# Target effective electron mass of ZrNCl (R-3m) and the corresponding biaxial strain in the (0001) plane

Calculations with LDA in Quantum ESPRESSO were used to find the biaxial strain in the (0001) plane at which ZrNCl (R-3m) attains an effective electron mass of 0.81 mₑ, within 0.01 mₑ. Only the values -4.5, -3, -1.5 and 0 % can be sampled in the calculations.

Initially, a value of 0.86 mₑ was obtained at 0 %. With the first run placed at the end of the range and its value found to be too high, the settings on one side were excluded. The calculation at -3 % followed and gave 0.77 mₑ. According to a straight line through the two latest results, the target lies at about -1.7 %. At -1.5 %, the nearest possible setting, 0.82 mₑ was obtained. This result is within the tolerance, so the search was concluded.

The table below gives every run in the sequence in which it was carried out.

| strain (%) | electron mass (mₑ) |
|---|---|
| 0 | 0.86 |
| -3 | 0.77 |
| -1.5 | 0.82 |